## Pressure required for a target mean nearest-neighbour distance in La2ScAlO6 (P4/mmm)

Which pressure brings the mean nearest-neighbour distance of La2ScAlO6 (P4/mmm) to 2.0590 Å, within 0.0007 Å? PBEsol calculations in Quantum ESPRESSO 7.5 are made at several settings to find out. Runs are available only at 0, 1.5, 3 and 4.5 GPa.

The run at 4.5 GPa comes first and gives 2.0543 Å. So far the value was too low. The next setting, 3 GPa, lies on the side indicated by the fact that pressure usually brings the atoms closer together. Its result was 2.0591 Å.

This lies within the tolerance of the target, so the search ends. Interpolating between the runs places exactly 2.0590 Å at about 3.03 GPa.